The task is to set the strain along [010] under uniaxial stress so that the transverse strain of ZrHf2NbN4 (Cmmm) is -0.375 %, give or take 0.040 %. We use PBE calculations in CP2K. The runs are limited to -2.4, -1.2, +1.2 and +2.4 %.

We start at -2.4 %. The result is 0.405 %. The result was too high, so the setting had to change. From physics, a crystal that is stretched in one direction usually shrinks across it. This points to -1.2 %, which gave 0.201 %. The last two runs give a linear estimate of about +2.2 %. The nearest available setting is +2.4 %. It gives -0.366 %. So the target of -0.375 % is met within the tolerance. It took three runs.

The next table shows every run in the order it was done.

| strain (%) | transverse strain (%) |
|---|---|
| -2.4 | 0.405 |
| -1.2 | 0.201 |
| 2.4 | -0.366 |